The target is a band gap of 1.42 eV for Ga2InTeSe2 (single layer), with a tolerance of 0.01 eV. We vary the strain along the line at right angles to a shortest lattice vector under uniaxial stress and compute each setting with SCAN in GPAW. The structures come from a prior relaxation with r2SCAN. The setup permits runs at 0, +1, +2 and +3 %. No intermediate or further settings enter the calculation.

The first run, at 0 %, gives 1.55 eV. With the first setting at the edge of the range and its value too high, the search has only one direction to go. It proceeds to +1 %, which gives 1.49 eV. A straight line through the two latest runs points to about +2.2 %. The closest available setting, +2 %, returns 1.42 eV. The result meets the target of 1.42 eV within the tolerance, so the search stops here.